### The minimum direct gap of TiBr4 (C2/c) and the biaxial strain in the (001) plane needed to hit the target

To see where the minimum direct gap of TiBr4 (C2/c) comes to 2.138 eV within 0.009 eV, I varied the biaxial strain in the (001) plane and calculated each case with r2SCAN+D3(BJ) in VASP. The settings available to me are -2.4, -1.2, 0, +1.2 and +2.4 %, and nothing in between.

My first run, at 0 %, gave 2.051 eV. This was too low. To see which way the value moves, I ran +2.4 % as well and got 2.137 eV. Close enough to the target, so I stopped here.